We seek the strain along [0001] under uniaxial stress at which CdHgS2 (P3m1) has a mean nearest-neighbour distance of 2.535 Å, within 0.001 Å. The answer comes from Stillinger-Weber calculations in LAMMPS. We can compute results at -2, -1, 0, +1 and +2 %, and at no other setting.

We start at 0 %. The result is 2.529 Å.
A value that is too low calls for a change of setting. Since stretching a crystal usually moves its atoms apart, the change went toward +2 %. This gave 2.535 Å.
The value falls within the tolerance. The search took two runs in all.